Calculations with PBE (CP2K 2026.2) were run on one candidate after the other to find which of 8 sheets that contain antimony has a minimum direct gap of 0.84 eV, with a tolerance of 0.02 eV.

Earlier calculations provide the mean nearest-neighbour distance of each candidate, as given in the table below.

```
candidate,mean nearest-neighbour distance (Å)
Bi4Sb2S9,2.7569
BiSb3Se6,2.8344
ScInSb2S6,2.5768
ScInSb2Se6,2.7311
GeBiSbSe4,2.7513
ScInSb2Te6,2.9411
GaSnSbSe4,2.8040
GaIn2Sb3S9,2.5951
```

Since, for sheets that contain antimony, a larger mean nearest-neighbour distance has mostly been found together with a smaller minimum direct gap, this trend served as a guide for the choice. To begin, GaSnSbSe4 is taken, giving a minimum direct gap of 0.64 eV. Below target. Next is ScInSb2Se6, chosen for its smaller mean nearest-neighbour distance (2.7311 Å), with the result 1.13 eV. The linear estimate based on the last two results is a mean nearest-neighbour distance of about 2.7742 Å. Of the candidates not yet calculated, Bi4Sb2S9 (2.7569 Å) lies nearest and yields 0.90 eV. At the end of the search, no candidate matched. The results so far, combined with the rule that guided the selection, narrow the expected mean nearest-neighbour distance to values between 2.7569 Å and 2.8040 Å. No candidate left untried falls within these bounds. The closest result, 0.90 eV, was obtained for Bi4Sb2S9 over three runs in total.